A target maximum zone-centre phonon frequency without LO shift among crystals of space group R3m

This record follows a search through 10 crystals of space group R3m for a maximum zone-centre phonon frequency without LO shift of 356.9 cm⁻¹, within 20.0 cm⁻¹. Each candidate is calculated in turn with PBE, using GPAW.

Before the search, we already know the mean atomic mass of each candidate, as listed below.

\begin{tabular}{lr}
\hline
candidate & mean atomic mass (u) \\
\hline
ZnSiN2 & 30 \\
SnPbTeS & 121 \\
MgPbS2 & 74 \\
YScN2 & 40 \\
NaLaSeO & 64 \\
Li4Mg2GaAu & 43 \\
LiAlS2 & 25 \\
CdHgTeSe & 130 \\
MgZnO2 & 30 \\
Zn2TeSe & 84 \\
\hline
\end{tabular}

Among crystals of space group R3m, a higher mean atomic mass has mostly gone with a lower maximum zone-centre phonon frequency without LO shift in earlier results. We use this to pick the next candidate.

The first candidate is YScN2, whose maximum zone-centre phonon frequency without LO shift comes out at 581.4 cm⁻¹.

The result lies above the target, so the search moves to a higher mean atomic mass. MgPbS2, at 74 u, gives 316.0 cm⁻¹.

A straight line through the last two results puts the target at a mean atomic mass of about 69 u. Of the remaining candidates, NaLaSeO comes nearest (64 u), and it gives 295.8 cm⁻¹.

With NaLaSeO the value moved the wrong way, despite its mean atomic mass. Other factors matter too, and the search goes on. Since the value falls short of the target, Li4Mg2GaAu was taken next because of its lower mean atomic mass of 43 u. The result is 353.3 cm⁻¹.

This crystal meets the target of 356.9 cm⁻¹, and the search stops after four runs.